# Tuning YSc3InN5 (Cm) to a chosen density by varying the biaxial strain in the (010) plane

The question here is at which biaxial strain in the (010) plane the density of YSc3InN5 (Cm) reaches 5.52 g/cm³, within 0.01 g/cm³. We answer it with PBEsol calculations in VASP 6.6.1. Runs can be done at -1, 0, +1 and +2 %, but not at any setting in between or beyond.

At 0 %, the first result is 5.60 g/cm³. The value we have is too high, and we know that stretching a crystal usually lowers its density. That points us to +1 %. This run gives 5.52 g/cm³. That is close enough to the target of 5.52 g/cm³, so the search ends after two runs.